# Finding the right share of Y replaced by Sc for a chosen mean nearest-neighbour distance in YAg (CsCl type)

The goal is a mean nearest-neighbour distance of 3.11 Å for YAg (CsCl type), give or take 0.01 Å. The question is what share of Y replaced by Sc gets there. We use PET-OMAD-S calculations in UPET to find out. Runs were possible at a fixed set of settings only. These were 0, 25, 50, 75 and 100 %.

The search begins at 50 %, with a result of 3.02 Å. That is too low. One run does not show which way to go, so we try 100 %. It gives 2.93 Å. The value moved away from the target. The next run is at 25 %, in the other direction. The result is 3.06 Å. Right direction, too small a step. At 0 %, further on, the result is 3.10 Å. This is close enough to the target of 3.11 Å. The search stops after four runs.